We require a crystal, from 12 crystals that contain selenium, whose mean nearest-neighbour distance is 2.4173 Å (tolerance 0.0300 Å). Each candidate is calculated in turn with Quantum ESPRESSO at the PBEsol level. Known values of mean atomic mass for the candidates are as follows.

| candidate | mean atomic mass (u) |
|---|---|
| Sr2FeMoSe6 (Fm-3m) | 80.1 |
| Hg6TeSe2S3 (Cm) | 132.1 |
| VSe (rock salt) | 65.0 |
| TiSiSe (P4/nmm) | 51.6 |
| TiPbSeO2 (Pmm2) | 73.2 |
| GaCuSeO (P3m1) | 57.1 |
| SnPb4Se3S2 (R-3m) | 124.9 |
| ZrCdSeO2 (P4/mmm) | 62.9 |
| Ba2Hf7Se16 (R-3) | 111.5 |
| Cu8SeSO2 (F-43m) | 54.3 |
| Zn7Se3S4 (R3m) | 58.8 |
| NiSe2 (Pa-3) | 72.2 |

Past results for crystals that contain selenium suggest that a higher mean atomic mass mostly means a larger mean nearest-neighbour distance, and this is used to guide the search.

First candidate: Hg6TeSe2S3, giving a mean nearest-neighbour distance of 2.5890 Å. Being too high, this points towards a lower mean atomic mass. The candidate Ba2Hf7Se16, with a mean atomic mass of 111.5 u, gives 2.6942 Å. Ba2Hf7Se16 went the wrong way, against the expected trend. Evidently the mean atomic mass does not decide the matter alone. Since the value is too high, the search moves to a lower mean atomic mass and takes Sr2FeMoSe6 (80.1 u), which yields 2.6369 Å. Since the value is too high, the search moves to a lower mean atomic mass and takes Zn7Se3S4 (58.8 u), which yields 2.3510 Å. The last two results, joined by a straight line, point to a mean atomic mass of about 63.7 u. ZrCdSeO2, with 62.9 u, is the closest remaining candidate and gives 2.3341 Å. Contrary to the rule of thumb, ZrCdSeO2 took the value further from the target, which shows that more than the mean atomic mass is involved. Next comes NiSe2, chosen for its higher mean atomic mass of 72.2 u because the last result was too low, and it yields 2.4119 Å. That identifies the crystal sought. The search is complete after six runs.